At which biaxial strain in the (001) plane does the strain normal to the plane of Sr3Hf2O7 (I4/mmm) come to -0.45 %, within 0.09 %? This is found out here by a series of calculations with PBE, carried out in the unnamed plane-wave code. Calculations can be run only at the following settings: -1.6, -0.8, +0.8 and +1.6 %.

The first run is made at -0.8 %, and a value of 0.46 % is obtained. So far the result is too high. It is known that a crystal that is stretched in a plane usually gets thinner across it. Accordingly, +0.8 % is tried next, and -0.45 % is obtained. The target is therefore met within the tolerance, and the search ends here after two runs.